The task is to find the biaxial strain in the (010) plane at which FeCoNiPt (Pmmm) has a density of 13.12 g/cm³, within 0.01 g/cm³. I use EAM calculations in LAMMPS 22 Jul 2025 for it. I can run the calculations at -1.6, -0.8, 0, +0.8 and +1.6 % and at no other settings.

At 0 %, the first run comes out at 13.04 g/cm³. The value so far is too low. Since stretching a crystal usually lowers its density, I move to -1.6 %, which gives 13.16 g/cm³. A straight line through the last two runs reaches the target at about -1.07 %. The nearest setting available is -0.8 %, and it gives 13.10 g/cm³. Although 13.12 g/cm³ falls between the results for the neighbouring settings -1.6 % and -0.8 %, neither of them comes within the tolerance, so the search ends without a match. Of the two, -0.8 % comes closest with 13.10 g/cm³, and interpolating linearly between them puts the target near -1.07 %.